# Matching a required mean nearest-neighbour distance within a set of crystals of space group F-43m

Calculations with LDA in VASP were run one candidate at a time to find which of 8 crystals of space group F-43m gives a mean nearest-neighbour distance of 2.6449 Å within 0.0300 Å. For all candidates, the mean atomic mass was available beforehand, as listed below.

```
candidate,mean atomic mass (u)
Fe4SiGeO8,32.3
CuAgPdSn,99.1
AlNi2Au,85.3
TaMnAlNi,80.4
MgCdNi4O8,35.7
Si7Ge8Sn,56.0
Tm4CdHgS8,88.9
BaNaZrNbO6,44.0
```

The choice was guided by earlier results for crystals of space group F-43m, among which a higher mean atomic mass mostly went with a larger mean nearest-neighbour distance.

A first calculation for AlNi2Au returned 2.5318 Å. With the result too low, the search moved to a higher mean atomic mass: CuAgPdSn (99.1 u), which gave 2.7177 Å. A straight line through the last two results put the target at a mean atomic mass of about 93.7 u. Of the remaining candidates, Tm4CdHgS8 came nearest (88.9 u) and gave 2.5509 Å. Result: no crystal found. The rule used for the search, together with the results obtained, indicated a mean atomic mass between 88.9 u and 99.1 u. None of the candidates not yet tried lay within those limits. The closest was CuAgPdSn, at 2.7177 Å. In total, three runs were made.